The question is which of 9 crystals of space group Pm-3m has an effective electron mass of 0.12 mₑ, within 0.01 mₑ. I calculate the effective electron mass for one candidate at a time with PBEsol in VASP 6.6.1. Before starting, I collect the known band gap of each candidate from earlier calculations in a table.

```
candidate,band gap (eV)
Li8Te3O,1.421
Cs4HF3,2.633
Ba4TeSe3,1.699
Li8Se3O,2.332
Na4H3F,3.659
Li8S3O,2.905
Li8Se3S,2.805
Ca4SeS3,2.080
CaPb3Te4,0.729
```

Guide for the search: among crystals of space group Pm-3m, earlier results show that a larger band gap mostly comes with a larger effective electron mass.

1. For the first candidate, Li8Te3O, the result is 0.38 mₑ.
2. Since the result exceeds the target, I choose CaPb3Te4, with a smaller band gap of 0.729 eV. It yields 0.12 mₑ.

At 0.12 mₑ, CaPb3Te4 meets the target of 0.12 mₑ. I needed two runs.